### Finding the biaxial strain in the (001) plane for a set density in Hf2P3I3 (Pm)

At which biaxial strain in the (001) plane does the density of Hf2P3I3 (Pm) come to 6.106 g/cm³, within 0.020 g/cm³? Calculations with PBE+D3(BJ) in GPAW 26.7.0 answer this. Runs are possible at -2, -1, 0, +1 and +2 % only.

Starting at +1 %, the calculation gives 5.869 g/cm³. So far the result is too low, and stretching a crystal usually lowers its density. The next run therefore uses 0 % and yields 5.945 g/cm³. A straight line through the two latest results meets the target near -2.1 %. The closest available setting is -2 %, which gives 6.119 g/cm³. With this result inside the tolerance, the search concludes after three runs.

The runs above are summarized in the next table, in the order in which they took place.

| strain (%) | density (g/cm³) |
|---|---|
| 1 | 5.869 |
| 0 | 5.945 |
| -2 | 6.119 |